Selection by volume per atom among crystals of four elements

Target for this search: a volume per atom of 16.9 Å³, within 0.7 Å³, among 11 crystals of four elements. The candidates are calculated one by one with PBEsol in Quantum ESPRESSO. As a guide, the mean atomic mass of each candidate is tabulated below.

```
candidate   structure  mean atomic mass (u)
Sc2GaIn2N5        R3m                  45.9
BaCaNb2O6      P4/mmm                  45.9
Cs2SrV4O12     P4/mmm                  39.4
ZnCd2Te2Se       P3m1                 104.1
ZrTi2NbGe4       P2/m                  71.3
HfTi3CN3        Pm-3m                  47.0
HfTi5C3N3          Cm                  41.3
SrZrAl2O6      P4/mmm                  32.9
GaInSbP          Pmm2                  84.3
GaSnPbH          P3m1                  99.2
Hf3Fe6Sn2C      P-3m1                  93.3
```

Previous results for crystals of four elements point to a common tendency, namely that a higher mean atomic mass mostly accompanies a larger volume per atom. This informs the choice.

The search began with ZnCd2Te2Se. Its volume per atom came out as 30.1 Å³. As the value is too high, the search moved to a lower mean atomic mass, choosing Sc2GaIn2N5 (45.9 u). The calculation gave 11.4 Å³. A linear estimate from the last two results placed the target at a mean atomic mass of about 63.0 u. The nearest candidate left was ZrTi2NbGe4 (71.3 u), which gave 16.7 Å³. This identifies the crystal in question, and no further candidates were examined.